Screening crystals that contain tantalum for a wanted density of states near the Fermi level

We want to find, among 10 crystals that contain tantalum, one with a density of states near the Fermi level of 0.149 states/eV per atom (within 0.030 states/eV per atom). Each candidate is calculated in turn using revTPSS in VASP 6.6.1. The atomic positions and cell shapes were taken from a prior PBE relaxation. Here is the mean atomic mass of every candidate, which is already available.

| candidate | mean atomic mass (u) |
|---|---|
| TaGe (P6_3/mmc) | 126.79 |
| ScTaN2 (P6_3/mmc) | 63.48 |
| TaAl3 (I4/mmm) | 65.47 |
| Ba2TaRuO6 (P4/mmm) | 65.27 |
| TaGa3 (I4/mmm) | 97.53 |
| Ta3NbP4 (Pmmm) | 94.96 |
| TiTaRu4 (F-43m) | 105.52 |
| ScTaMo2 (P2/m) | 104.45 |
| TaMoCN (P3m1) | 75.73 |
| Ta3NbC4 (Pmmm) | 85.47 |

Earlier results show that, for crystals that contain tantalum, those with a higher mean atomic mass mostly have a higher density of states near the Fermi level. The choice of candidates follows this.

1. The first candidate is TaGe, with a density of states near the Fermi level of 0.889 states/eV per atom.
2. That is too high, so the next candidate should have a lower mean atomic mass: Ta3NbC4, with 85.47 u. It gives 0.313 states/eV per atom.
3. From a straight line through the two most recent results, the target should sit at a mean atomic mass of about 73.71 u. The best match left is TaMoCN at 75.73 u, giving 0.265 states/eV per atom.
4. Too high, so the next choice is TaAl3, whose mean atomic mass is lower at 65.47 u. The result is 0.165 states/eV per atom.

With 0.165 states/eV per atom, TaAl3 is within tolerance, and the search stops after four runs.